Calculations with the unnamed plane-wave code, using r2SCAN+D3(BJ), are employed to determine the pressure at which the volume per atom of H4C5 (P2_1/c) equals 8.8 Å³ to within 0.1 Å³. Calculations are, however, available only at 0, 0.5, 1 and 1.5 GPa, so the answer must be drawn from these settings alone.

At 0 GPa, the calculation yields 9.2 Å³. 1 GPa is the setting taken next. The reasoning is straightforward: the value is at present too high, and pressure lowers the volume per atom. At 1 GPa the calculation gives 8.5 Å³.

Drawing a straight line through the two most recent results, one expects the target at roughly 0.57 GPa. At 0.5 GPa, the nearest available setting, the value is 8.8 Å³. As this is within the tolerance of the target, the search is complete, having required three runs in all.